Finding the biaxial strain in the (0001) plane that gives LaYAl2O6 (R32) a desired in-plane stress

We want to find the biaxial strain in the (0001) plane at which LaYAl2O6 (R32) has an in-plane stress of -6.1 GPa, to within 1.0 GPa, using PBE calculations in CP2K. Calculations are available only at the following settings: -2.4, -1.2, +1.2 and +2.4 %.

At +2.4 %, the first run gives 9.8 GPa. With the result too high, we can rely on a simple physical fact: more stretching needs more tensile stress. The setting that this suggests next is -1.2 %, and it gives -5.6 GPa. With that, the target is met within the tolerance, and the search ends.